This search sought the biaxial strain in the (001) plane giving CoNiB (Ima2) a strain normal to the plane of 0.83 %, within 0.20 %. All runs used PBEsol with VASP. Runs were possible only at -1.6, -0.8, +0.8 and +1.6 %.

The first run, at −1.6 %, gave 1.60 %. The value so far was too high. Since a crystal that is stretched in a plane usually gets thinner across it, the next run used −0.8 %, which gave 0.78 %. As this lay within the tolerance, the search stopped here, having used two runs. An interpolation between the runs placed an exact value of 0.83 % at about −0.849 %.